### Finding the strain along [1-100] under uniaxial stress that gives Al4NiPt3 (R3) a target density

Using UPET at the PET-MAD-S 1.6 level, we searched for the strain along [1-100] under uniaxial stress giving Al4NiPt3 (R3) a density of 11.070 g/cm³, within 0.006 g/cm³. Calculations can only be run at the following settings: -1, 0, +1 and +2 %.

The run at -1 % comes out at 11.195 g/cm³. The current value is too high. As stretching a crystal usually lowers its density, 0 % is the sensible next step, and it gives 11.155 g/cm³. Linearly, the target should lie near +2.1 %. The closest setting available is +2 %, and it gives 11.066 g/cm³. This is close enough to 11.070 g/cm³, and the search ends after three runs.